### The biaxial strain in the (001) plane at which Zr4HfV2N7 (Cm) attains a given volume per atom

To determine the biaxial strain in the (001) plane at which Zr4HfV2N7 (Cm) attains a volume per atom of 11.176 Å³, within 0.030 Å³, a series of PBEsol calculations was carried out in VASP 6.6.1. Calculations are available only at -2, -1, 0, +1 and +2 %, so the search is confined to these settings.

The first calculation, at 0 %, gives 10.852 Å³. Because stretching a crystal usually gives it more volume, a result that is too low points to the side of the range where +2 % lies, and the run at that setting gave 11.155 Å³. This is close enough to the target of 11.176 Å³, and the search ended after two runs.